The question is at which share of Ge replaced by Pb the mean nearest-neighbour distance of GeSiC2 (P3m1) reaches 1.95 Å, within 0.01 Å. It is answered by calculations with PBEsol in the unnamed code. At settings other than 0, 33.3, 66.7 and 100 %, no runs could be done.

Starting at 0 %, one obtains 1.91 Å. The first run was made at one end of the available range of settings, and its value was too low. Only settings on one side therefore remain, and the next run, at 66.7 %, gives 1.95 Å. The deviation from the target is now within the tolerance, and the search is concluded.